Which of the gallium-doped crystals reaches the wanted maximum gap near the Fermi level?

Among 13 gallium-doped crystals, we look for a maximum gap near the Fermi level of 0.403 eV within 0.100 eV, running PBE calculations in VASP 6.6.1 for one candidate at a time.

Earlier calculations provide the distance to the site's neighbours of each candidate, listed below.

| candidate | crystal structure | defect | mean distance to neighbours (Å) |
|---|---|---|---|
| MgZnSn2O6 | R3 | Ga-doped, cell of 40 atoms | 2.0036 |
| ZrHfGe2O8 | I-4 | Ga-doped, cell of 24 atoms | 1.8811 |
| SiGeO4 | P2_1 | Ga-doped, cell of 24 atoms | 1.8378 |
| AlAgS2 | I-42d | Ga-doped, cell of 32 atoms | 2.3114 |
| Cd2HgS3 | P3m1 | Ga-doped, cell of 24 atoms | 2.3614 |
| Al3In2Sb5 | R3m | Ga-doped, cell of 30 atoms | 2.6852 |
| CaSnF6 | R-3 | Ga-doped, cell of 32 atoms | 1.9187 |
| Si9Ge | Cm | Ga-doped, cell of 30 atoms | 2.4076 |
| SnPS3 | – | Ga-doped, sheet, cell of 30 atoms | 2.7233 |
| MgZnO2 | R3m | Ga-doped, +3% biaxial strain in the (0001) plane, cell of 28 atoms | 1.9287 |
| Al2InN3 | P3m1 | Ga-doped, cell of 36 atoms | 2.0126 |
| Si3Ge | Pm | Ga-doped, cell of 24 atoms | 2.4203 |
| Zn5SeS4 | I-4 | Ga-doped, cell of 30 atoms | 2.5024 |

The choice follows a trend from earlier results for gallium-doped crystals: where the distance to the site's neighbours is larger, the maximum gap near the Fermi level is mostly smaller.

1. The first candidate is Ga-doped MgZnO2, and its maximum gap near the Fermi level comes out at 1.471 eV.
2. The result is too high, so we move to a crystal with a larger distance to the site's neighbours: Ga-doped Al2InN3, with 2.0126 Å. It gives 0.556 eV.
3. The last value lies above the target, so the next candidate needs a larger distance to the site's neighbours. We choose Ga-doped AlAgS2 (2.3114 Å), which gives 1.737 eV.
4. The result for Ga-doped AlAgS2 moves away from the target, against the rule of thumb, so distance to the site's neighbours does not decide everything. We continue the search. To bring the value down, we take Ga-doped Zn5SeS4, a crystal with a larger distance to the site's neighbours of 2.5024 Å. The result is 1.408 eV.
5. To bring the value down, we take Ga-doped Al3In2Sb5, a crystal with a larger distance to the site's neighbours of 2.6852 Å. The result is 0.349 eV.

With this result the crystal matches 0.403 eV, and the search stops after five runs.